To find which of 13 crystals of three elements has a mean nearest-neighbour distance of 3.04 Å within 0.03 Å, calculations with SevenNet-l3i5 in SevenNet were carried out candidate by candidate. The candidates are listed below together with their known mean atomic mass.

| candidate | structure | mean atomic mass (u) |
|---|---|---|
| HfTiBr6 | Fm-3m | 88.2 |
| MnCrSi2 | P2_1 | 40.8 |
| ScTaO4 | Pmn2_1 | 48.3 |
| Zr2HfN3 | C2/c | 67.2 |
| Nd2NiO4 | I4/mmm | 58.7 |
| Al3SbAs2 | P3m1 | 58.8 |
| MgNi2O4 | Fddd | 29.4 |
| Ag4OF | P2/m | 77.7 |
| GeSb2Te4 | I-4m2 | 118.1 |
| VAl3O6 | R-3 | 22.8 |
| ScBiO3 | R3c | 60.4 |
| GdAlO3 | C2/m | 46.4 |
| AlBiO4 | P3_221 | 50.0 |

Earlier results for crystals of three elements show that those with a higher mean atomic mass mostly have a larger mean nearest-neighbour distance. This relation was used to guide the choice of candidates. The search was begun with Al3SbAs2, for which 2.53 Å was obtained. A crystal with a higher mean atomic mass was needed after this low value, and HfTiBr6, at 88.2 u, was calculated, giving 2.62 Å. This result is too low, so a candidate with a higher mean atomic mass was taken next: GeSb2Te4, with a mean atomic mass of 118.1 u. It gave 3.02 Å. This crystal is thus the one that was looked for, and no further candidates were calculated.